# Which pressure puts the lattice parameter a of MgZn5O6 (R3) where we want it

The question is at which pressure the lattice parameter a of MgZn5O6 (R3) reaches 5.639 Å, within 0.003 Å. I answered it with optB88-vdW calculations in SIESTA. The settings available are 0, 2, 4 and 6 GPa. No other values can be run.

I started at 0 GPa, which gives 5.691 Å.

At this point the result is too high. The physics helps here: pressure usually shortens the lattice parameters. So 2 GPa is the sensible next step, and it returns 5.663 Å.

The linear estimate through the last two runs is about 3.7 GPa. Running the nearest setting, 4 GPa, gives 5.639 Å.

That meets the target within the tolerance, and the search ends here.